Searching among crystals that contain silicon for a chosen minimum direct gap

Suppose we need a crystal with a minimum direct gap of 2.3 eV, within 0.1 eV, and we have 13 crystals that contain silicon to choose from. The minimum direct gap is calculated with PBEsol in VASP 6.6.1, one candidate at a time. The table below lists the formation energy of all candidates, taken from calculations done earlier.

\begin{tabular}{lrr}
\hline
candidate & structure & formation energy (eV/atom) \\
\hline
ZrSi3O8 & Pm & -2.854 \\
Hf2TiSiO8 & Pm & -3.198 \\
ZrHfSi2O8 & P-4m2 & -3.022 \\
SiGe3O8 & P2/m & -2.030 \\
TaInSi2O8 & I-4m2 & -2.606 \\
HfSi3O8 & P3m1 & -2.945 \\
Si7Sn & Cm & 0.083 \\
HfSiSnO6 & P2 & -2.496 \\
LuSiO & R-3m & -2.207 \\
Zn3SiGe2N6 & C2/m & -0.127 \\
BaHg2Si2Se7 & Pc & -0.570 \\
Mg2SiSnO6 & Cc & -2.432 \\
Y2SiGeO7 & Cm & -3.022 \\
\hline
\end{tabular}

Earlier work on crystals that contain silicon shows a trend that helps here, since a higher formation energy tends to come with a smaller minimum direct gap. Following this trend, we can pick the next candidate more sensibly.

To get started, we calculate TaInSi2O8 and obtain 4.0 eV. Since the result is too high, the next candidate should have a higher formation energy. BaHg2Si2Se7, at -0.570 eV/atom, gives 1.1 eV. Since the result is too low, the next candidate should have a lower formation energy. SiGe3O8, at -2.030 eV/atom, gives 2.2 eV. Since this result falls within the tolerance, we have found the crystal that matches 2.3 eV, after three runs.